I ask which of 12 crystals of space group Pc has a transverse speed of sound of 4.21 km/s, within 0.07 km/s, and calculate the transverse speed of sound for one candidate at a time with MACE-MPA-0 in MACE 0.3.16. From earlier calculations, the candidates have the volumes per atom shown here.

```json
[
  {"candidate": "Zn2SiGeP4", "volume per atom (Å³)": 20.1},
  {"candidate": "TaNbP2", "volume per atom (Å³)": 15.5},
  {"candidate": "HfTa2NbV2C4", "volume per atom (Å³)": 12.3},
  {"candidate": "TiVO4", "volume per atom (Å³)": 10.6},
  {"candidate": "TaNbN2", "volume per atom (Å³)": 10.9},
  {"candidate": "HfTiS4", "volume per atom (Å³)": 18.6},
  {"candidate": "SnSiO4", "volume per atom (Å³)": 16.3},
  {"candidate": "HfVO4", "volume per atom (Å³)": 11.0},
  {"candidate": "Cd2GeSnAsP3", "volume per atom (Å³)": 25.8},
  {"candidate": "Ga2Cu2Te3S", "volume per atom (Å³)": 25.9},
  {"candidate": "HfVS4", "volume per atom (Å³)": 18.0},
  {"candidate": "BeAg2SiO4", "volume per atom (Å³)": 11.6}
]
```

Earlier results for crystals of space group Pc show that those with a larger volume per atom mostly have a lower transverse speed of sound, and I use this to guide the choice.

1. For SnSiO4, the first candidate, the result is 2.80 km/s.
2. The result stays under the target, so the next candidate should have a smaller volume per atom. For TiVO4, with 10.6 Å³, I get 4.18 km/s.

This is the crystal I was looking for.